Which of these 10 films that contain sulfur has an electron affinity of 4.6 eV, within 0.1 eV? To find out, I calculate the electron affinity for one candidate at a time with PBE in GPAW 26.7.0.

We already have the band gap of each candidate from earlier calculations. I have listed them here:

| candidate | crystal structure | film | band gap (eV) |
|---|---|---|---|
| Zn2CdSe2S(010) | Cm | 6.1 Å | 1.82 |
| CsRbGa2S4(100) | C2 | 10.6 Å | 2.47 |
| Zn3Se2S(10-10) | P6_3mc | 6.9 Å | 1.88 |
| Na3AsS4(001) | P-42_1c | 10.8 Å | 1.82 |
| PdSeS(100) | Pca2_1 | 5.8 Å | 0.74 |
| CdS(110) | zinc blende | 18.7 Å | 1.33 |
| CuAsS(010) | Pnma | 3.8 Å | 0.00 |
| LiAlS2(11-20) | R3m | 9.5 Å | 2.14 |
| Zn3Cd3TeSe3S2(10-10) | P31m | 6.3 Å | 1.96 |
| PbS(110) | rock salt | 4.2 Å | 1.76 |

Earlier results for films that contain sulfur show that those with a larger band gap mostly have a smaller electron affinity, so I used that to guide the choice.

The first calculation, for Zn2CdSe2S(010), gave 3.9 eV. The value is too low, so the next choice was CdS(110), whose band gap is smaller at 1.33 eV. It came out at 4.7 eV. That matches the target of 4.6 eV within the tolerance, so this is the crystal I was looking for. It took two runs to find it.